To find the biaxial strain in its plane at which LuYCl6 (single layer) has a band gap of 5.75 eV (within 0.01 eV), I ran a series of r2SCAN calculations with the unnamed plane-wave code. We can run the calculation at 0, +0.75, +1.5 and +3 % and at no other setting.

Starting at +0.75 %, the calculation yields 5.71 eV. That is lower than wanted. To find out in which direction to move, a second run was done at +3 %, with the result 5.78 eV.

Drawing a straight line through the two most recent points puts the target near +2.04 %, so the next run is at +1.5 %, the closest setting available, and it yields 5.74 eV. With 5.74 eV at +1.5 %, the target of 5.75 eV is reached within tolerance, which took three runs.